# Selecting a crystal from the crystals of space group Immm by its formation energy

We sought which of 11 crystals of space group Immm has a formation energy of -0.463 eV/atom, within 0.100 eV/atom, calculating the formation energy one candidate at a time with PBE in CP2K.

The following table collects the volumes per atom of the candidates, which are known from earlier calculations.

```
candidate  volume per atom (Å³)
CoPt2Si6                  15.08
Hf3TiO8                   12.07
CoNi4Si10                 13.26
HfTi3O8                   11.16
SnBi2Se3                  28.80
NbPt2                     16.19
ZrNbSi2                   17.13
SiGeSn2O8                 10.84
AlSb                      23.56
NaLi2F3                   10.20
Hf2Nb2WN5                 10.99
```

The choice among the candidates is guided by earlier results for crystals of space group Immm, in which a larger volume per atom mostly came with a higher formation energy. Calculated first, AlSb has a formation energy of 0.059 eV/atom. The value lies above the target, and the next candidate, ZrNbSi2, has a smaller volume per atom of 17.13 Å³. It yields -0.456 eV/atom. This matches the target of -0.463 eV/atom within the tolerance, so this crystal is the one in question.